**Finding the pressure that gives Lu2Si2O7 (C2/m) a chosen change in volume per atom**

For Lu2Si2O7 (C2/m), we search for the pressure that brings the change in volume per atom to -2.314 %, accepting any result within 0.300 %. All runs use HSE06 in the unnamed code. Runs are available at 4, 8, 12 and 16 GPa and at no other settings.

A first calculation at 16 GPa returns -9.070 %. With the starting setting at the edge of what is available and its result below the target, the search can only proceed in one direction. It moves to 12 GPa, where the calculation returns -6.915 %. A straight line through the last two runs reaches the target at about 3.5 GPa. The nearest available setting is 4 GPa, which gives -2.459 %. This is within the tolerance, so the search is complete.